Determination of the strain along [100] under uniaxial stress at which HfSnO4 (Cmmm) reaches a target volume per atom

The question is at which strain along [100] under uniaxial stress the volume per atom of HfSnO4 (Cmmm) equals 12.873 Å³, to within 0.010 Å³. It is answered by rev-vdW-DF2 calculations carried out in CP2K. Runs are available only at the following settings: 0, +1, +2 and +3 %.

At 0 %, the calculated value is 12.590 Å³. Because stretching a crystal usually gives it more volume, and the value obtained so far is too low, the search moves to +1 %. This run gives 12.681 Å³. A straight line through the last two runs reaches the target at about +3.1 %. The nearest available setting is +3 %, which gives 12.870 Å³. This meets the target within the tolerance, which concludes the search.